This section follows a search for the share of Hf replaced by Cd at which the lattice parameter a of HfN (rock salt) equals 4.5152 Å within 0.0020 Å, using rev-vdW-DF2 in CP2K. The calculations can only be run at the following settings: 0, 3.7, 6.25 and 12.5 %.

We start at 12.5 % and obtain 4.5425 Å. Since the first run, made at the end of the range, gave a value that was too high, every setting that could lower it lies on the same side. We take 3.7 % next and find 4.5144 Å. This is within the tolerance of the target, so the search ends here. An interpolation between the runs suggests that the value would be exactly 4.5152 Å at about 3.95 %.